Which pressure brings the lattice parameter a of CaTiO3 (cubic perovskite) to 3.82 Å, within 0.01 Å, was established by successive rigid-ion Morse calculations with LAMMPS 22 Jul 2025. Only the settings 0, 4, 8, 12 and 16 GPa can be examined, as the runs are restricted to these values.

Starting at 0 GPa, the calculation gives 3.85 Å. It is known that pressure usually shortens the lattice parameters. As the result so far was too high, the search continued with 4 GPa, yielding 3.82 Å. This is close enough to the target of 3.82 Å, and the search ended after two runs.